Tuning the maximum zone-centre phonon frequency without LO shift of SrMg2Sb2 (P-3m1) by adjusting the biaxial strain in the (0001) plane

The question here is at which biaxial strain in the (0001) plane the maximum zone-centre phonon frequency without LO shift of SrMg2Sb2 (P-3m1) reaches 237.0 cm⁻¹, within 0.7 cm⁻¹. We answer it with PBEsol calculations in VASP. Only the settings -2, -1, 0, +1 and +2 % were available for the runs.

We begin at 0 %, which yields 238.4 cm⁻¹.

The first value is too high. A run at −2 % is needed to establish the direction, and it gives 249.1 cm⁻¹.

The direction was wrong. Turning to the other side, a run at +2 % gives 234.9 cm⁻¹.

Drawing a straight line through the two most recent points gives roughly +1.4 % for the target. The closest setting we can use is +1 %, and it yields 236.6 cm⁻¹.

The result is close enough to the target of 237.0 cm⁻¹, and the search stops after four runs.